# Finding the pressure that gives Zn2TeSe (P-4m2) a target lattice parameter c

The question addressed here is what pressure gives Zn2TeSe (P-4m2) a lattice parameter c of 5.824 Å, to within 0.009 Å. Each step is a calculation with Stillinger-Weber, carried out in LAMMPS 22 Jul 2025. The available settings are limited to 0, 2, 4 and 6 GPa.

At 0 GPa, the starting point, the result is 5.948 Å.

The value so far is too high. Since pressure usually shortens the lattice parameters, the next run used 2 GPa, which gave 5.885 Å.

A straight line through the last two runs reaches the target at about 3.9 GPa. The nearest available setting is 4 GPa, which gives 5.822 Å.

As this is close enough to the target of 5.824 Å, no further runs were needed.